Using rSCAN in GPAW, candidates from 14 crystals that contain phosphorus are calculated one after another until one has a minimum direct gap of 1.754 eV, within 0.070 eV. Structures were relaxed beforehand with PBE.

Known mean atomic masses of the candidates:

```
candidate             mean atomic mass (u)
Li3PSe2S2 (Fmm2)                      34.2
AlGa2P3 (Cmc2_1)                      43.2
Al2AsP (P-4m2)                        40.0
Al3As2P (P3m1)                        43.6
GaAlP2 (P-4m2)                        39.7
Al4As3P (Amm2)                        45.5
Al3InAs2P2 (Fmm2)                     50.9
BP (zinc blende)                      20.9
Al4AsP3 (P-43m)                       34.5
Ga3As2P (P3m1)                        65.0
B2PN (P3m1)                           16.7
AlGaSbP (I2_12_12_1)                  62.4
InBP2 (R3m)                           46.9
AlIn2As2P (Cm)                        72.9
```

Earlier results for crystals that contain phosphorus show that those with a higher mean atomic mass mostly have a smaller minimum direct gap. This guides the choice here. The first candidate is Ga3As2P. Its minimum direct gap comes out at 0.995 eV. Too low. Next comes Al3InAs2P2, with a lower mean atomic mass of 50.9 u, giving 1.822 eV. This crystal is the one looked for, found after two runs.